Searching crystals that contain bromine for a given volume per atom

Which of 12 crystals that contain bromine has a volume per atom of 17.0 Å³? A deviation of up to 0.8 Å³ is accepted. The volume per atom is computed with r2SCAN in VASP 6.6.1, for one crystal after another.

The table below gives the known mean atomic mass of each candidate.

```
candidate             mean atomic mass (u)
Li3YBr6 (Fm-3m)                         59
KInBr2 (P-3m1)                          78
Cs2SnBr4Cl2 (I4/mmm)                    86
NaCu2Br3 (Cmcm)                         65
PbBrCl (Cmmm)                          108
KBrF4 (I4/mcm)                          32
Li6Br3N (P-3m1)                         30
Rb2CuBr2Cl2 (Cmce)                      66
CuAgBr2 (P4/mmm)                        83
Cs2AgAuBr3Cl3 (Fmm2)                    92
Cs8BrN2Cl (F-43m)                      101
CsRbPdBrCl5 (Imm2)                      65
```

Earlier results cover crystals that contain bromine. They show that a higher mean atomic mass mostly comes with a larger volume per atom. The workflow uses this to pick candidates. The search begins with PbBrCl, which gives a volume per atom of 36.0 Å³. Since the value is too high, the next crystal needs a lower mean atomic mass. KInBr2 has a mean atomic mass of 78 u. Its calculated value is 36.5 Å³. For KInBr2, the value went the wrong way. The mean atomic mass alone does not determine the result. The search goes on. Since the value is too high, the next crystal needs a lower mean atomic mass. KBrF4 has a mean atomic mass of 32 u. Its calculated value is 17.4 Å³. This crystal meets the tolerance. The search among candidates is complete.